This section searches 11 crystals that contain tin for an effective electron mass of 0.71 mₑ, within 0.02 mₑ. Each candidate is calculated in turn with LDA in PySCF. Atomic positions and cells were relaxed beforehand with rev-vdW-DF2. The table shows the minimum direct gap for each candidate. These values were obtained in earlier calculations.

```
candidate   structure  minimum direct gap (eV)
Sn4TeSe2S          Pm                     0.68
BaSnCl4          R-3m                     3.67
CaSnCl4        P4/nmm                     3.01
PtSn3Se8         C2/m                     0.68
Sn2SeS         P2_1/m                     0.73
Ge3SnTeSe3         Pm                     0.52
SnPbSeS            Pm                     0.72
CdSnCl4          C2/m                     3.04
Ge3Sn5O8           Cm                     1.50
Sn4SeS3            Pm                     0.80
Sn4TeSeS2          Pm                     0.76
```

For crystals that contain tin, earlier results link minimum direct gap and effective electron mass. A higher value of one mostly comes with a higher value of the other. The choice of candidates follows this. A first calculation for Sn4TeSe2S yields an effective electron mass of 0.21 mₑ. This is below the target. The next crystal is BaSnCl4, whose minimum direct gap of 3.67 eV is larger. It gives 0.71 mₑ. The tolerance is met. The search ends after two runs.